This part concerns CsPbF3 (cubic perovskite). Using PW91 calculations in SIESTA 5.4.2, I search for the share of Pb replaced by Cd at which its lattice parameter a is 4.65 Å, give or take 0.02 Å. My runs are restricted to 0, 33.3, 66.7 and 100 %.

I started at 33.3 %, which gives 4.77 Å. That is too high, but from one run I cannot yet say which way the setting should change. A second run at 66.7 % gives 4.65 Å. Since this is within the tolerance, no further runs were needed.